Candidates come from a set of 12 crystals that contain selenium, and r2SCAN-L calculations in VASP give the band gap of each in turn until one reaches 1.138 eV, within 0.040 eV. All calculations use structures relaxed beforehand with HSE06+D3. The following table gives the mean atomic mass of the candidates, known before the search.

| candidate | mean atomic mass (u) |
|---|---|
| Bi4Sb2Te3Se4S2 (P-1) | 122.8 |
| GeSeS (Pc) | 61.2 |
| Se2C (P4_2/mnm) | 56.7 |
| BiSb5Te3Se4S2 (P1) | 105.4 |
| Hf2TiSe4S2 (C2/m) | 87.2 |
| Sb6Te3Se4S2 (P-1) | 99.6 |
| GeSe2 (P2_1/c) | 76.9 |
| Bi3Sb3Te3Se4S2 (P1) | 117.0 |
| AlIn3Se4 (Cm) | 85.9 |
| Bi6Te3Se4S2 (P-1) | 134.4 |
| GeSeS (P2_1/c) | 61.2 |
| AlIn3Se4 (P1) | 85.9 |

For crystals that contain selenium, earlier results indicate that the mean atomic mass and the band gap mostly move in opposite directions. The search therefore picks candidates by their mean atomic mass.

First, we calculate GeSeS (P2_1/c) and obtain 1.919 eV.

This is too high, so the next candidate has a higher mean atomic mass: Hf2TiSe4S2, at 87.2 u. It gives 0.330 eV.

From a straight line through the two latest points, the target lies at a mean atomic mass of about 74.0 u. Among the rest, GeSe2 with 76.9 u is closest. It returns 1.709 eV.

The result lies above the target. We move to a higher mean atomic mass and take AlIn3Se4 (Cm) (85.9 u), which yields 1.116 eV.

With this result, the crystal matches the target, and the search finishes.